### Search over biaxial strain in the (001) plane for a target volume per atom of V3WTe7Se (Pm)

The aim is to find the biaxial strain in the (001) plane at which V3WTe7Se (Pm) has a volume per atom of 24.19 Å³ to within 0.03 Å³. Each run is a rev-vdW-DF2 calculation in VASP 6.6.1. The accessible settings are limited to -1, -0.5, 0, +0.5 and +1 %.

The search begins at 0 %, with a result of 23.88 Å³.

The current value is too low. It is known that stretching a crystal usually gives it more volume. Accordingly, +1 % comes next and yields 24.18 Å³.

With the result this close to 24.19 Å³, within the tolerance, no further runs are needed. The search took two runs.